The candidates are 13 crystals that contain cobalt, and the target is a volume per atom of 12.91 Å³, within 0.30 Å³. Calculations with r2SCAN in the unnamed code treat them one at a time.

Known values of mean atomic mass for the candidates are as follows.

| candidate | structure | mean atomic mass (u) |
|---|---|---|
| AlCo3 | Cu3Au type | 50.9 |
| TiCo | CsCl type | 53.4 |
| TiCo | zinc blende | 53.4 |
| La2FeCo2C | Immm | 77.3 |
| Fe7Co | Im-3m | 56.2 |
| CoSi | CsCl type | 43.5 |
| CoHg3 | Cu3Au type | 165.2 |
| Co2Si | Pnma | 48.7 |
| CoSi2 | fluorite | 38.4 |
| CoRu2 | fluorite | 87.0 |
| ScTl2Co3 | P6/mmm | 105.1 |
| TiCo | P4mm | 53.4 |
| TiCo3H | Pm-3m | 45.1 |

Among crystals that contain cobalt, a higher mean atomic mass mostly goes with a larger volume per atom, according to earlier results. The search uses this trend to pick the next candidate.

Calculation starts with TiCo3H, whose volume per atom comes out at 9.44 Å³. Since the result falls short of the target, the next choice is La2FeCo2C, whose mean atomic mass of 77.3 u is higher. It yields 17.88 Å³. Joining the last two points by a straight line gives about 58.3 u as the mean atomic mass for the target. Among those left, Fe7Co at 56.2 u is nearest, with a result of 11.58 Å³. At this point the search is closed without a result. Its guiding rule and the values obtained so far require mean atomic mass between 56.2 u and 77.3 u. The untried candidates all lie outside this window. The nearest computed value was Fe7Co's, at 11.58 Å³.